Finding the right shear strain between [001] and [110] for the band gap of BaTiO3 (cubic perovskite)

In this part we want to find the shear strain between [001] and [110] at which the band gap of BaTiO3 (cubic perovskite) reaches 3.83 eV, within 0.01 eV. To answer this we ran calculations with PBEsol0 in PySCF. The structures we used were relaxed beforehand with a different method, PBEsol. Our choice was restricted to the settings we could actually run, which were 0, +1.5, +3 and +4.5 %.

The first run, at +3 %, gives 3.73 eV. Since this is too low and we do not yet know which way the value changes, we also ran 0 %, which gives 3.83 eV. That is within the tolerance, so the search stops here.